## Matching a desired formation energy across crystals of space group P6_3mc that contain nitrogen

Which of 9 crystals of space group P6_3mc that contain nitrogen has a formation energy of 0.44 eV/atom, within 0.06 eV/atom? The formation energy is determined for one candidate at a time with the unnamed code using r2SCAN. As a starting point, the volume per atom of every candidate is available from earlier calculations, and these values are given in the following table.

<table>
<tr><th>candidate</th><th>volume per atom (Å³)</th></tr>
<tr><td>CuCNO</td><td>12.206</td></tr>
<tr><td>WMo3N4</td><td>10.059</td></tr>
<tr><td>CuSeCN</td><td>19.540</td></tr>
<tr><td>CuCSN</td><td>16.961</td></tr>
<tr><td>CuGeSN</td><td>20.245</td></tr>
<tr><td>AlB3N4</td><td>6.974</td></tr>
<tr><td>MoN</td><td>10.040</td></tr>
<tr><td>AlGaInN3</td><td>12.396</td></tr>
<tr><td>AlGa2N3</td><td>11.053</td></tr>
</table>

Since earlier results for crystals of space group P6_3mc that contain nitrogen show that those with a larger volume per atom mostly have a higher formation energy, the volume per atom of each candidate offered a guide to where its formation energy would lie. Beginning with CuCNO, one obtains a formation energy of -0.17 eV/atom. Since the target is undershot, the next candidate is CuCSN, whose volume per atom is larger at 16.961 Å³, and it returns 0.10 eV/atom. Because the last value is too low, CuSeCN is chosen next for its larger volume per atom of 19.540 Å³, yielding 0.23 eV/atom. The value lies below the target, which points to a candidate whose volume per atom is larger. For CuGeSN, with 20.245 Å³, the result is 0.67 eV/atom. After four runs, the search ends without a match. Both the accumulated results and the selection rule point to a volume per atom between 19.540 Å³ and 20.245 Å³ for the sought crystal, but no remaining candidate lies in this range, and the nearest result, 0.23 eV/atom, belongs to CuSeCN.